The task is to identify, among 11 crystals that contain indium, one with a density of states near the Fermi level of 0.564 states/eV per atom within 0.020 states/eV per atom. Calculations with PBE+D3 in Quantum ESPRESSO 7.5 are carried out for one candidate at a time. Prior to these calculations, the crystal structures had been relaxed with PBEsol. The table below gives the known mean atomic mass for every candidate.

| candidate | structure | mean atomic mass (u) |
|---|---|---|
| InBSbN | R3m | 65.35 |
| GaInAsN | R3m | 68.37 |
| AgInTe2 | R-3m | 119.47 |
| InH2F | P4/mmm | 33.96 |
| SrAl2In2 | Imm2 | 74.24 |
| BaAl2In2 | Imm2 | 84.19 |
| InAuTe2 | R-3m | 141.75 |
| AlInSbN | P3m1 | 69.39 |
| Al2In2AsN5 | R3m | 42.86 |
| KInSeO | Pmm2 | 62.22 |
| InCuTe2 | R-3m | 108.39 |

Among crystals that contain indium, earlier results indicate that a higher mean atomic mass mostly goes with a higher density of states near the Fermi level. The selection of candidates is guided accordingly.

The first candidate is BaAl2In2, whose density of states near the Fermi level comes out as 0.267 states/eV per atom. The last result is too low, so a crystal with a higher mean atomic mass was taken next: InAuTe2, with a mean atomic mass of 141.75 u. It gave 0.551 states/eV per atom. This crystal meets the requirement, and the search is accordingly closed.